For MnPS3 (single layer), we searched for the biaxial strain in its plane that brings the mean nearest-neighbour distance to 2.1606 Å, allowing a deviation of 0.0009 Å, using PBE as implemented in GPAW. Runs are available at -1.5, -0.75, 0, +0.75 and +1.5 % and at no other settings.

Beginning at +0.75 %, we find 2.1699 Å. The value so far is too high. Since stretching a crystal usually moves its atoms apart, the next run moved to -0.75 %, which gave 2.1606 Å. This is close enough to 2.1606 Å to satisfy the tolerance, and the search stops at this point.